For Al3InN4 (Pm-3m), the pressure that gives a band gap of 2.82 eV, within 0.01 eV, is sought with r2SCAN calculations in GPAW. Before these calculations, each structure was relaxed with LDA. Only the settings 0, 3, 6 and 9 GPa are available for runs.

At 0 GPa, the result is 2.75 eV. The first run used the extreme setting and gave a value that is too low, so only settings on one side remain. The next is 3 GPa, which gives 2.81 eV. The result lies within tolerance, and the search is complete after two runs.